# Finding the strain along [100] under uniaxial stress that gives LiGaO2 (P4/mmm) a target mean nearest-neighbour distance

At what strain along [100] under uniaxial stress does the mean nearest-neighbour distance of LiGaO2 (P4/mmm) come to 1.959 Å, within 0.001 Å? To find out, we ran PBE calculations in GPAW at several settings. Runs are only possible at the following settings: -3.6, -2.4, -1.2 and 0 %.

At 0 %, the first calculation yields 1.956 Å. Since the extreme setting we began with gave a value that was too low, the search could only proceed in one direction. Running -2.4 % next gave 1.962 Å.

A linear estimate based on the last two runs suggests about -1.2 %, so the next run is at -1.2 %, which comes out at 1.959 Å. That is close enough to the target of 1.959 Å, and no further runs are needed.